Biaxial strain in the (0001) plane as a handle on the volume per atom of GaIn2SbAs2 (P-3m1)

We look for the biaxial strain in the (0001) plane at which GaIn2SbAs2 (P-3m1) has a volume per atom of 23.217 Å³, within 0.020 Å³, using MACE-MPA-0 in MACE. Only the settings -2.4, -1.6, -0.8 and 0 % are available for runs.

Our first run is at 0 %. It yields 23.702 Å³. So far the result is too high, and stretching a crystal usually gives it more volume. That points to -0.8 % as the next setting. It gives 23.540 Å³.

A straight line through the two latest results hits the target at about -2.40 %. The closest setting is -2.4 %, with a result of 23.226 Å³. This meets the target of 23.217 Å³ within the tolerance, so no further runs are needed. In total the search took three runs.